Objective: a volume per atom of 19.204 Å³ ± 0.200 Å³ for In3AsP2 (P4mm), reached by adjusting the share of In replaced by Ga. Method: PET-OMAD-S, run in UPET. The search is confined to 0, 33.3, 66.7 and 100 %, since runs are possible at these settings only.

A first run at 0 % gives a value of 21.643 Å³.

Setting 66.7 % was chosen next. The first run, at the end of the available range, had given a value above the target, which leaves only settings on one side. The run with 66.7 % gives 19.090 Å³. That meets the target of 19.204 Å³ within the set tolerance, so no further runs are needed.